Which biaxial strain in the (001) plane brings the strain normal to the plane of ZrTiTa2N4 (Pmm2) to 1.234 %, within 0.100 %? Calculations with r2SCAN, done in VASP 6.6.1, settle this. Calculations can be done at -2, -1, +1 and +2 % and at no other setting.

The first run, at -1 %, gives 0.597 %.

The value is too low. We know that a crystal that is stretched in a plane usually gets thinner across it. So we move to -2 %. The result is 1.204 %. The setting -2 % gives 1.204 %, which meets the target. The search used two runs.